Determination of the pressure at which InTe (rock salt) attains a specified maximum zone-centre phonon frequency without LO shift

The maximum zone-centre phonon frequency without LO shift of InTe (rock salt) is to be brought to 87.42 cm⁻¹, within 3.00 cm⁻¹, by adjusting the pressure. Each run is a MACE-MPA-0 calculation in MACE. Only the settings 0, 2, 4, 6 and 8 GPa may be used for the runs.

Starting at 0 GPa, one obtains 67.14 cm⁻¹. The search began at the end of the range. That first value was too low. So the remaining settings all lie on one side. Next comes 2 GPa, which gives 85.81 cm⁻¹. That result lies within the tolerance, and the search is complete.